Calculations with PBEsol in GPAW were used to find at which biaxial strain in the (001) plane the density of LaFePdGe2 (F222) came to 8.25 g/cm³, within 0.01 g/cm³. No runs were possible at settings other than -2.4, -1.6, -0.8 and 0 %.

The first run, at 0 %, gave 8.13 g/cm³.

The value so far was too low. Since stretching a crystal usually lowers its density, the next run used -0.8 %, which gave 8.19 g/cm³.

From the last two runs, a linear estimate placed the target near -1.60 %. The closest setting that could be used was -1.6 %, where the value was 8.25 g/cm³.

Since this lay within the tolerance, the search was complete.